Finding the pressure that gives GeSe (rock salt) a chosen volume per atom

MACE-MPA-0 calculations in MACE 0.3.16 are used to find the pressure at which the volume per atom of GeSe (rock salt) equals 22.3 Å³ to within 0.1 Å³. Runs are available at 0, 1, 2 and 3 GPa and at no other settings.

Starting at 0 GPa, we get a result of 22.7 Å³. The value obtained so far is too high. Since pressure lowers the volume per atom, the next run uses 2 GPa, which gives 22.0 Å³.

Fitting a straight line through the last two runs, we expect the target near 1.1 GPa. The closest setting available is 1 GPa, and there the result is 22.3 Å³. That is within the tolerance, and the search stops here, after three runs in total.

Below is a summary of all runs described in this section, in the order in which they were carried out.

| pressure (GPa) | volume per atom (Å³) |
|---|---|
| 0 | 22.7 |
| 2 | 22.0 |
| 1 | 22.3 |